Using PBEsol in VASP, I look for the pressure at which NaAgHgO2 (I4mm) reaches a density of 8.4 g/cm³, within 0.1 g/cm³. I can run calculations only at the following settings: 0, 2.5, 5 and 7.5 GPa.

My first run is at 7.5 GPa. It gives 8.7 g/cm³.

The value so far is too high. Since pressure raises the density, I moved to 5 GPa, which gives 8.4 g/cm³. The search ends at 5 GPa, which gives 8.4 g/cm³, within the tolerance. It took two runs.